The target is an isotopically pure lattice thermal conductivity at 300 K of 105.77 W/(m K) for GaP (zinc blende), with a tolerance of 0.60 W/(m K). We vary the strain along [001] under uniaxial stress and compute each setting with PBEsol in VASP. We restrict the calculations to the settings 0, +1.2, +2.4 and +3.6 %, since the setup admits no others.

We start at 0 % and obtain 110.91 W/(m K). The value from the first run is too high. That run used an extreme setting, so the search moves to the one side left open and tries +2.4 %. The result is 105.53 W/(m K). With this result inside the tolerance around the target of 105.77 W/(m K), the search concludes after two runs.